Among 10 crystals that contain strontium, a crystal with an effective electron mass within 0.02 mₑ of 0.53 mₑ is sought. Each candidate is calculated in turn with rSCAN, using Quantum ESPRESSO 7.5. All calculations start from structures relaxed with r2SCAN.

The following table gives each candidate with its band gap, taken from earlier calculations.

```
candidate	structure	band gap (eV)
SrCaO2	R-3m	3.9
SrSc2TiO6	R32	2.6
SrTiO3	cubic perovskite	2.4
SrO2	I4/mmm	3.5
SrTiO3	Imma	2.4
BaSrHfTiO6	P4/mmm	2.3
BaSrZr2O6	Cmcm	4.0
BaSrHf2O6	Cmcm	4.1
BaSrO4	Pmmn	2.9
SrS2	I4/mmm	1.8
```

For crystals that contain strontium, earlier results indicate that the effective electron mass is mostly smaller where the band gap is larger. The choice of candidates follows this.

For the first candidate, SrS2, the effective electron mass comes out as 1.03 mₑ. This lies above the target. With its larger band gap of 3.9 eV, SrCaO2 is calculated next and gives 0.54 mₑ. This crystal meets the target of 0.53 mₑ within the tolerance, and the search stops.